Target band gap of AlN (wurtzite): scan in biaxial strain in the (11-20) plane

Calculations with Quantum ESPRESSO at the PBEsol level are used to find the biaxial strain in the (11-20) plane at which AlN (wurtzite) has a band gap of 3.836 eV ± 0.030 eV. The data set contains runs at 0, +0.8, +1.6 and +2.4 % and at no other settings.

The search starts at 0 %, which gives 4.076 eV. Result of the first run, at an extreme setting: too high. Settings on one side are therefore excluded, and +1.6 % is run next. It gives 3.939 eV. A straight line through the last two runs reaches the target at about +2.80 %. The nearest available setting is +2.4 %, which gives 3.776 eV. The search ends without a match. The target 3.836 eV lies between the results for the adjacent settings +1.6 % and +2.4 %, and both are outside the tolerance. +2.4 % comes closest (3.776 eV). A straight line between the two results gives about +2.11 %.